The task is to find, among 9 crystals that contain calcium, one whose density of states at the Fermi level is 0.24 states/eV per atom to within 0.01 states/eV per atom. Each candidate is calculated in turn with r2SCAN in the unnamed plane-wave code. For every candidate we already know the mean atomic mass, as the following table shows.

| candidate | structure | mean atomic mass (u) |
|---|---|---|
| Ca2TiRuO6 | I4/m | 32.5 |
| Ca2ZrNbO6 | I4/m | 36.0 |
| CaCu5 | P6/mmm | 59.6 |
| BaCaMn2O6 | P4/mmm | 38.3 |
| SrCaNb2O6 | P4/mmm | 41.0 |
| CaRuO3 | cubic perovskite | 37.8 |
| BaCaNb2O6 | P4/mmm | 45.9 |
| CaZrC4 | P-1 | 29.9 |
| CaZrSi2 | Amm2 | 46.9 |

For crystals that contain calcium, earlier results give a useful rule: the mean atomic mass and the density of states at the Fermi level mostly rise together, so a higher mean atomic mass points to a higher density of states at the Fermi level. We let this guide the search.

The search starts at CaCu5, and the density of states at the Fermi level we obtain is 0.39 states/eV per atom.

That is too high, so we turn to a crystal with a lower mean atomic mass: CaZrSi2, with 46.9 u. It gives 0.43 states/eV per atom.

Here the rule of thumb fails: CaZrSi2 takes us further from the target. The mean atomic mass alone does not decide the result, but we continue. To bring the result down, we pick a crystal with a lower mean atomic mass, namely Ca2TiRuO6 at 32.5 u. The calculation gives 0.25 states/eV per atom.

This crystal meets the target of 0.24 states/eV per atom within the tolerance, so it is the one we were looking for. The search took three runs.